Which strain along [11-20] under uniaxial stress gives the target minimum direct gap in W2SeS3 (P3m1)

The question is what strain along [11-20] under uniaxial stress brings the minimum direct gap of W2SeS3 (P3m1) to 1.38 eV, give or take 0.01 eV. It is settled by PBE+D3(BJ) calculations in the unnamed plane-wave code. No setting other than 0, +1, +2 and +3 % can be run.

Starting at +2 %, the value comes out at 1.32 eV.

That is too low, and one run does not show which way to go. A second run at 0 % gives 1.44 eV.

On a linear estimate the target lies at about +1.0 %. The nearest setting that can be used is +1 %. It gives 1.38 eV.

That is within the tolerance, so the search ends here.